Which of 10 films with (0001) faces reaches an electron affinity of 4.2 eV within 0.1 eV? I address this with LDA calculations in SIESTA, one candidate after another. The structures used here had been relaxed beforehand with PBEsol, a different method.

Earlier calculations give the band gap for each candidate, as summarised below.

```
candidate         crystal structure                     film  band gap (eV)
Ge15P2N18(0001)                   –    8 Å, P at the surface            0.9
Ge3N4(0001)                       –    8 Å, N at the surface            0.7
MgGeO3(0001)                    R-3                    4.6 Å            3.5
ScInO3(0001)                    R-3                   14.4 Å            3.0
TiZnO3(0001)                    R-3                   18.4 Å            3.1
Ge15As2N18(0001)                  –   8 Å, As at the surface            0.8
Si7S2O12(0001)                    –   13 Å, S at the surface            2.8
SiO2(0001)                        –   13 Å, O at the surface            3.8
Ge15Sb2N18(0001)                  –   8 Å, Sb at the surface            0.7
Si7Se2O12(0001)                   –  13 Å, Se at the surface            2.3
```

Since earlier results for films with (0001) faces mostly pair a larger band gap with a smaller electron affinity, I use the band gap to pick which candidate to try. I start with Ge15As2N18(0001), whose electron affinity comes out as 4.9 eV. Too high. A crystal with a larger band gap comes next, namely Ge15P2N18(0001) at 0.9 eV, which gives 5.0 eV. Against expectation, Ge15P2N18(0001) moves the result away from the target. The band gap clearly does not tell the whole story. With the result above the target, I move to Si7S2O12(0001), whose band gap of 2.8 eV is larger. The calculation gives 4.3 eV. The value agrees with 4.2 eV within the tolerance, so this crystal is the answer to the search.